Target: a minimum direct gap of 2.03 eV for SrTi2PbO6 (P4/mmm), within 0.01 eV. To get there, the biaxial strain in the (001) plane is changed and each run is calculated in Quantum ESPRESSO with PBE. The available settings are -0.75, 0, +0.75 and +1.5 %, and no others can be run.

Starting at 0 %, the calculation gives 2.06 eV.
With the value above target, the next run goes to +0.75 % to see the trend. It gives 2.03 eV.
Close enough to 2.03 eV. Stopped after two runs.